For Ti2N (I4_1/amd), the maximum zone-centre phonon frequency without LO shift should be 667.53 cm⁻¹, within 4.00 cm⁻¹. Which biaxial strain in the (100) plane gives this? PBEsol calculations in the unnamed code are used to find out. We can run the calculation at -3, -2, -1 and 0 % only.

We begin at 0 % and get 652.66 cm⁻¹. The first value was too low, and it came from an end setting. Only one direction is open. The next run uses -1 % and gives 667.45 cm⁻¹. The value lies within the tolerance, so we stop.